Which of 14 crystals that contain lead has an effective electron mass of 0.270 mₑ, within 0.020 mₑ? The effective electron mass is calculated for one candidate at a time, with PBEsol in VASP 6.6.1.

The band gap of every candidate is known from earlier calculations. We list them below.

| candidate | band gap (eV) |
|---|---|
| Zr2SnPbO8 (Cmm2) | 1.39 |
| Li8PbO6 (R-3) | 2.54 |
| ZnPbTe2 (R3m) | 0.40 |
| Cd2PbSe3 (Imm2) | 1.42 |
| Zr2SnPb3O9 (Pm) | 2.56 |
| MgPb2S3 (P-3m1) | 0.31 |
| ZnPbS2 (P6_3mc) | 0.60 |
| Cs2Pb2I3Br3 (Pmm2) | 1.36 |
| Si3Ge2PbN8 (Pm) | 1.42 |
| PbF2 (Pnma) | 4.21 |
| CaZrHfPbO6 (F-43m) | 3.04 |
| SnPbSeS (R3m) | 0.71 |
| BaSn2PbS4 (C2/m) | 0.70 |
| SrSn2PbO6 (P-6m2) | 2.46 |

We choose candidates using a trend in earlier results for crystals that contain lead. In these, the effective electron mass is mostly larger when the band gap is larger.

We start with ZnPbTe2, which gives 0.383 mₑ.

The result is above the target. The next choice is MgPb2S3, with a smaller band gap of 0.31 eV. It gives 0.269 mₑ.

The result is close enough to the target of 0.270 mₑ. This crystal is the answer, found after two runs.